Using UPET and PET-OMAD-S, we look for the strain along [001] under uniaxial stress at which the calculated volume per atom of Ba4Mg2In2Si3Ge (Fmm2) equals 29.625 Å³, allowing a deviation of 0.010 Å³. Keep in mind that runs are available only at -1, -0.5, 0, +0.5 and +1 %, so the answer has to be one of these values.

At 0 %, where we start, the calculation gives 29.762 Å³. Since the value is too high and stretching a crystal usually gives it more volume, there is no need to test settings on the other side. The next run, at -1 %, produces 29.624 Å³. Since the value now falls within the tolerance, no further runs are needed, and the search finishes after two runs.